For Al4CuRu (P4/mmm), the biaxial strain in the (001) plane giving a volume per atom of 16.891 Å³ (within 0.020 Å³) is determined by a series of PBEsol runs in CP2K 2026.2. Calculations are available for 0, +0.75, +1.5 and +2.25 % only.

At 0 %, the first run yields 16.470 Å³. So far the value is too low. +1.5 % is tried next, since stretching a crystal usually gives it more volume. It gives 16.733 Å³.

Linear estimation from the last two results gives about +2.40 %. At +2.25 %, the nearest setting available, 16.877 Å³ is obtained. With this, the tolerance is satisfied. In total, three runs were made.

For reference, the runs are collected below in chronological order.

| strain (%) | volume per atom (Å³) |
|---|---|
| 0 | 16.470 |
| 1.5 | 16.733 |
| 2.25 | 16.877 |